Which of 8 films with (10-10) faces has an electron affinity of 2.014 eV, to within 0.060 eV? The electron affinity is obtained candidate by candidate from PBE0@PBE calculations in GPAW. The geometries used here come from an earlier relaxation with r2SCAN.

Each candidate's band gap has been determined in earlier calculations. The values are as follows.

```
candidate           crystal structure              film  band gap (eV)
CsCaBr3(10-10)               P6_3/mmc             6.7 Å            6.6
CsCdBr3(10-10)               P6_3/mmc             6.6 Å            5.1
CdTe(10-10)                  wurtzite            11.9 Å            2.6
SiC(10-10)                     P6_3mc  10.7 Å, H-capped            4.2
ZrSiC2(10-10)                  P6_3mc             8.5 Å            1.4
AlN(10-10)                   P6_3/mmc            14.3 Å            3.8
Mg4PBr5(10-10)                  P-62m             6.8 Å            4.2
Mg3Zn2CdTe6(10-10)               P31m            20.1 Å            3.1
```

The choice of candidates rests on a trend seen in earlier results for films with (10-10) faces, where a larger band gap mostly comes with a smaller electron affinity.

1. The first candidate is Mg3Zn2CdTe6(10-10), with an electron affinity of 3.188 eV.
2. As the result exceeds the target, the next candidate has a larger band gap. This is CsCdBr3(10-10), at 5.1 eV, which gives 1.830 eV.
3. Since the result is too low, SiC(10-10) is chosen next for its smaller band gap (4.2 eV). Its calculation yields 1.716 eV.
4. Against the expected trend, SiC(10-10) gives a result further from the target. The band gap is evidently not the only factor, and the search goes on. As the result falls short of the target, the next candidate has a smaller band gap. This is AlN(10-10), at 3.8 eV, which gives 2.020 eV.

The result matches the target of 2.014 eV within the tolerance, so this is the crystal that was looked for.